The goal was to find, among 10 crystals of three elements, a crystal with a band gap of 2.472 eV, give or take 0.100 eV. Candidates were calculated one by one with r2SCAN in VASP. The calculations started from structures that had already been relaxed with PBEsol. The mean atomic mass was already known for every candidate, as the table below lists.

```
candidate         mean atomic mass (u)
AlInO3 (R-3c)                     38.0
Cd2SiO4 (spinel)                  45.3
Co2CuPt (P2/m)                    94.1
Sn3PbSe8 (Cmmm)                   99.6
Al6Co2Pt (Immm)                   52.8
YAl4N5 (R-3m)                     26.7
W3MoSi8 (C2/m)                    72.7
BaTiO3 (Amm2)                     46.6
ZnNi4O5 (Immm)                    38.0
Hf3Sb2S3 (P-62m)                 109.4
```

For crystals of three elements, earlier results suggested that a higher mean atomic mass usually meant a smaller band gap, so the search followed that lead.

The calculation for AlInO3, the first candidate, gave 2.776 eV. That was too high, so the next candidate had a higher mean atomic mass: BaTiO3, with 46.6 u. It gave 2.512 eV. The match was close enough to 2.472 eV, and the search among the crystals ended with this one.